I want to find which of 12 crystals of space group P6_3mc has a volume per atom of 23.40 Å³, within 0.50 Å³. I calculate the volume per atom one candidate at a time with PBE in the unnamed code. The candidates and their mean atomic masses, which are already known:

| candidate | mean atomic mass (u) |
|---|---|
| Ga3AsP2 | 57.67 |
| Ge7Sn | 78.39 |
| CaPtSe2 | 98.28 |
| TaCuTe2 | 124.92 |
| Zr3H | 68.67 |
| AlGa2P3 | 43.23 |
| Zn3SeS2 | 56.54 |
| B2Se | 33.53 |
| ZnO | 40.69 |
| Si7N | 26.33 |
| In3Sb2As | 110.48 |
| Ga3Sb2As | 87.94 |

In earlier results for crystals of space group P6_3mc, the mean atomic mass and the volume per atom mostly rise together, with a higher mean atomic mass usually meaning a larger volume per atom. This guides my choice.

My first calculation is for Zr3H. The result is 18.38 Å³. The value falls short, so the next candidate is Ga3Sb2As, with the higher mean atomic mass of 87.94 u. I get 27.88 Å³. Drawing a straight line through the two most recent results, the target corresponds to a mean atomic mass of roughly 78.85 u. Of the candidates left, Ge7Sn (78.39 u) is nearest, and its result is 25.41 Å³. The search did not reach 23.40 Å³. Based on what I have computed and on the rule behind the search, the mean atomic mass should be somewhere between 68.67 u and 78.39 u. None of the untested candidates lies in that range. My closest result is 25.41 Å³, which I obtained for Ge7Sn.